## Search over the biaxial strain in the (0001) plane for a target minimum direct gap of Sb2TeSeS (R3m)

Using PBE0@PBE in GPAW 26.7.0, we searched for the biaxial strain in the (0001) plane at which the minimum direct gap of Sb2TeSeS (R3m) came to 1.04 eV, within 0.01 eV. For the geometry, structures that had previously been relaxed with PBE+D3(BJ) were used. For this question, the available settings were -0.75, 0, +0.75 and +1.5 %, and each run used one of these values.

At +1.5 %, the first calculation gave 0.98 eV. Since the first run had been at the end of the available settings and its value was too low, the remaining candidates all lay on one side. Running +0.75 % next gave 1.04 eV. This result was close enough to the target of 1.04 eV, and the search was stopped after two runs.